Among 9 crystals of space group Pmm2, one with a minimum direct gap of 1.1 eV, within 0.1 eV, is sought. Each candidate gets its own PBEsol calculation in GPAW.

Each candidate and its volume per atom, computed earlier:

<table>
<tr><th>candidate</th><th>volume per atom (Å³)</th></tr>
<tr><td>Mg2Hg2Te3S</td><td>31.125</td></tr>
<tr><td>YAgSO</td><td>17.847</td></tr>
<tr><td>ZrTiSn2O6</td><td>13.478</td></tr>
<tr><td>MgCdSnO3</td><td>17.025</td></tr>
<tr><td>ZrTiPb2O6</td><td>13.541</td></tr>
<tr><td>SrZrTiPbO6</td><td>13.304</td></tr>
<tr><td>Ba3Sn4PbO12</td><td>13.882</td></tr>
<tr><td>BaSrZr2O6</td><td>14.331</td></tr>
<tr><td>ZrTiGe2O6</td><td>13.011</td></tr>
</table>

For crystals of space group Pmm2, earlier calculations found a smaller minimum direct gap mostly where the volume per atom is larger. The next candidate is picked on that basis.

Starting with Mg2Hg2Te3S: 0.4 eV. That is below the target, so the next candidate should have a smaller volume per atom: YAgSO, whose volume per atom is 17.847 Å³. It gives 1.1 eV. This is the crystal sought, and the search ends.